The question is at which pressure the lattice parameter b of NiPdPt2Si4 (Pm) reaches 3.501 Å, within 0.002 Å. Calculations with PBEsol in VASP answer it. Runs can be carried out at 0, 2, 4 and 8 GPa and at no other settings.

The search starts at 0 GPa. The result is 3.514 Å. At this point the value is too high. The relevant fact is that pressure usually shortens the lattice parameters. This points to 4 GPa as the next setting. The run gives 3.489 Å.

Drawing a straight line through the last two results gives about 2.1 GPa for the target. The nearest setting available is 2 GPa. It yields 3.501 Å. The result falls inside the tolerance. The search is complete.